The task is to find the strain along [001] under uniaxial stress that brings the band gap of MgGeO3 (C2/c) to 2.425 eV, within 0.010 eV, with PBE calculations in VASP 6.6.1. Runs could be performed at 0, +1.5, +3 and +4.5 % and at no other settings.

Starting at 0 %, the result is 2.503 eV.

The first run, at the extreme end of the available settings, gives a value above the target, so only the settings on one side remain. The next is +3 %, which gives 2.395 eV.

By a linear estimate from the last two runs, the target lies at about +2.2 %. The nearest setting, +1.5 %, yields 2.451 eV.

The search ends without a match. The settings +1.5 % and +3 % are neighbours whose results bracket the target of 2.425 eV, though both miss the tolerance. The closest result is that of +1.5 %, at 2.451 eV, and a linear estimate puts the target at about +2.2 %.